Which of 10 crystals of space group C2/m has a Fermi velocity of 3.49 ×10⁵ m/s, within 0.30 ×10⁵ m/s? Candidates are calculated one after another with PBEsol in the unnamed code.

Earlier calculations give the following values of mean nearest-neighbour distance for the candidates.

```
candidate	mean nearest-neighbour distance (Å)
RhIr3	2.69
Al2NiRh	2.50
Al2CoRh	2.49
CoCuAg2	2.68
IrRu	2.67
CoNi2Pt	2.49
CoNi2Ru	2.49
CoRhIr2	2.61
Al3Cu	2.65
InSn	3.29
```

Among crystals of space group C2/m, a larger mean nearest-neighbour distance has mostly been found together with a higher Fermi velocity in earlier calculations, and the search is guided accordingly.

A Fermi velocity of 3.97 ×10⁵ m/s is obtained for CoRhIr2, the first candidate.

The result is too high. Al2NiRh, whose mean nearest-neighbour distance is smaller at 2.50 Å, follows and gives 4.30 ×10⁵ m/s.

Contrary to the rule of thumb, Al2NiRh lies further from the target, which shows that the mean nearest-neighbour distance alone does not decide. The search goes on. Since the value is too high, Al2CoRh is calculated next for its smaller mean nearest-neighbour distance of 2.49 Å. The result is 3.69 ×10⁵ m/s.

The crystal sought is thus identified after three runs.